To find a crystal among 13 crystals of space group R3m with an elastic constant C33 of 109 GPa (within 20 GPa), candidates were calculated one after another at the PET-OMAD-S level using UPET 0.3.1.

The following table collects the mean nearest-neighbour distances of the candidates, which are known from earlier calculations.

| candidate | mean nearest-neighbour distance (Å) |
|---|---|
| TaNbC2 | 2.072 |
| AlBSb2 | 2.377 |
| TiWCN | 2.115 |
| Si9Sn | 2.369 |
| KBrO3 | 1.917 |
| Zn2Hg2Te3Se | 2.639 |
| CdSnBiAs | 2.687 |
| RbLaAsCl | 3.067 |
| CsLaAsCl | 3.109 |
| Al2CuAg | 2.622 |
| Si4GePbN8 | 1.886 |
| CdPb3Se3S | 2.929 |
| LiAlS2 | 2.229 |

The choice among the candidates is guided by earlier results for crystals of space group R3m, in which a larger mean nearest-neighbour distance mostly came with a lower elastic constant C33.

The search starts with RbLaAsCl, which yields an elastic constant C33 of 50 GPa. Since the result falls short of the target, we moved to a smaller mean nearest-neighbour distance and calculated CdSnBiAs (2.687 Å), obtaining 54 GPa. The value lies below the target, and the next candidate, Zn2Hg2Te3Se, has a smaller mean nearest-neighbour distance of 2.639 Å. It yields 83 GPa. As the result is too low, Al2CuAg was taken next because of its smaller mean nearest-neighbour distance, 2.622 Å, and it gives 192 GPa. The search therefore concludes without finding a suitable crystal. According to the guiding rule and the values obtained so far, the mean nearest-neighbour distance of the wanted crystal should lie between 2.622 Å and 2.639 Å, but every untried candidate lies outside this window. The nearest value, 83 GPa, was found for Zn2Hg2Te3Se.